# Finding the biaxial strain in the (001) plane that gives GaAlN2 (P-4m2) a target minimum optical phonon frequency

The aim is to find the biaxial strain in the (001) plane at which GaAlN2 (P-4m2) has a minimum optical phonon frequency of 261.5 cm⁻¹ to within 0.6 cm⁻¹, using r2SCAN+D3(BJ) in the unnamed plane-wave code. Only -2, -1, 0, +1 and +2 % can be used as settings for the runs.

Starting at 0 %, we obtain 264.2 cm⁻¹. The value is above the target. With only one point the direction is unclear, so a second run at +2 % was made, giving 269.3 cm⁻¹. A straight line through the last two runs reaches the target at about −1.1 %. The nearest available setting is −1 %, which gives 261.3 cm⁻¹. That is within the tolerance of the target, so the search stops here.